## Finding the share of S replaced by Se at which ScS (rock salt) reaches a target density of states near the Fermi level

Which share of S replaced by Se gives ScS (rock salt) a density of states near the Fermi level of 0.511 states/eV per atom, allowing 0.004 states/eV per atom? The answer comes from calculations with PBEsol, run in Quantum ESPRESSO 7.5. Runs can only be done at 0, 25, 50, 75 and 100 %. Nothing in between is available.

The search begins at 75 %, with a result of 0.554 states/eV per atom. Too high so far, and one run alone gives no direction. At 100 %, the second run yields 0.574 states/eV per atom. From a linear estimate through the last two points, the target lies near 21 %. The closest available setting, 25 %, yields 0.511 states/eV per atom. This lies within the tolerance, and the search ends.